At which pressure does the change in volume per atom of ZrTiSi2 (Pmmm) reach -6.141 %, within 0.400 %? Calculations with PET-OMat-S in UPET 0.3.1 are used to find it. Runs are possible at 4, 8, 12 and 16 GPa only.

Starting at 16 GPa gives -11.165 %. Because the first run sat at the edge of the range and its value was too low, the search can only move in one direction. 12 GPa is next and yields -8.902 %. The last two results, joined by a straight line, reach the target at about 7.1 GPa. At 8 GPa, the nearest available setting, the result is -6.402 %. This is within the tolerance, and the search ends after three runs.

All runs described above are listed below in the order in which they were made.

```
pressure (GPa)  change in volume (%)
16                           -11.165
12                            -8.902
8                             -6.402
```